## Looking through sheets that contain germanium for a crystal of the right band gap

Out of 10 sheets that contain germanium, which one has a band gap of 0.58 eV, to within 0.10 eV? I calculated the candidates one by one with r2SCAN+D3(BJ) in VASP. The mean nearest-neighbour distance values below come from earlier calculations, one for each candidate.

| candidate | form | mean nearest-neighbour distance (Å) |
|---|---|---|
| GeSnBi4Te8 | 2 layers | 3.019 |
| GeSeS | 3 layers | 2.465 |
| GeP | 2 layers | 2.335 |
| GeSn3S8 | single layer | 2.499 |
| GeSnSe4 | single layer | 2.597 |
| GeSn2Te4Se2 | single layer | 2.758 |
| La2GeBr2 | 3 layers | 3.075 |
| ZnGeCl6 | single layer | 2.325 |
| Ge3Sb2O9 | 2 layers | 1.776 |
| Ge2CO2 | 2 layers | 1.830 |

For sheets that contain germanium, earlier results show that those with a larger mean nearest-neighbour distance mostly have a smaller band gap. That helps decide which candidate to try next.

1. The first candidate, GeP, gives 1.30 eV.
2. Too high, so the next choice is GeSnSe4, whose mean nearest-neighbour distance is larger at 2.597 Å. The result is 0.50 eV.

So this is the one, and the search ends after two runs.